Calculations with SevenNet-l3i5, run in SevenNet 0.13.0, were set up to find the biaxial strain in the (111) plane at which the maximum zone-centre phonon frequency without LO shift of InAs (rock salt) reached 48 cm⁻¹, give or take 1 cm⁻¹. Only a fixed set of settings was available for the simulations: -0.8, 0, +0.8 and +1.6 %.

Starting at -0.8 %, the calculation returned 60 cm⁻¹.

Since the first run, at one end of the settings, had landed too high, the remaining candidates all lay on one side of it. The calculation at 0 % followed and returned 55 cm⁻¹.

Drawing a straight line through the two latest results suggested about +1.12 %. The nearest setting, +0.8 %, gave 51 cm⁻¹.

A straight line through the last two runs reached the target at about +1.40 %. The nearest available setting was +1.6 %, which gave 48 cm⁻¹.

This matched 48 cm⁻¹ closely enough, and the search was complete.

All of these runs are collected in the following table, in the order they were carried out.

| strain (%) | max. phonon at Γ, no LO shift (cm⁻¹) |
|---|---|
| -0.8 | 60 |
| 0 | 55 |
| 0.8 | 51 |
| 1.6 | 48 |